**Which of the crystals of space group P2/m has the effective electron mass we want?**

The question is which of 9 crystals of space group P2/m has an effective electron mass of 0.138 mₑ, to within 0.020 mₑ. To answer it, we calculate the effective electron mass candidate by candidate, using optB88-vdW in CP2K.

The table below lists the band gap for each candidate, taken from earlier calculations.

```
candidate,band gap (eV)
HfPtS4,0.75
GeSn3O8,0.42
ZnHgPb6Te8,0.36
Si3GeO8,3.46
YScAl2N4,0.74
ZnHgPb6S8,0.94
Hf3GeO8,2.41
CaLuScTe2Se2,0.59
Ti3GeO8,1.54
```

We can use a trend seen in earlier results for crystals of space group P2/m. Those with a larger band gap mostly have a larger effective electron mass, which tells us where to look.

The first candidate is Ti3GeO8, which gives 0.769 mₑ.

To bring the value down, we go to a crystal with a smaller band gap: ZnHgPb6Te8, at 0.36 eV. This gives 0.142 mₑ.

This is the one we were after, with the target of 0.138 mₑ met, and the search ends after two runs.